### Share of Ga replaced by In needed for a chosen band gap in Ga3AlN4 (Pmc2_1)

The band gap of Ga3AlN4 (Pmc2_1) should come to 0.259 eV, give or take 0.080 eV. We vary the share of Ga replaced by In and compute the band gap with PBE in Quantum ESPRESSO. The available settings are 0, 50, 83.3 and 100 %. No other settings can be run.

We start at 0 %. The result is 2.228 eV. The first run used an end setting and gave a value that was too high. Only settings on one side remain. The next is 50 %, which gives 0.947 eV. From the last two runs, a straight line hits the target at roughly 77 %. At 83.3 %, the closest setting, the result is 0.500 eV. The last step went the right way but not far enough. The next run, at 100 %, gives 0.302 eV. The value is close enough. The search ends after four runs.

All runs described above are listed here in order.

```
share replaced (%)  band gap (eV)
0                           2.228
50                          0.947
83.3                        0.500
100                         0.302
```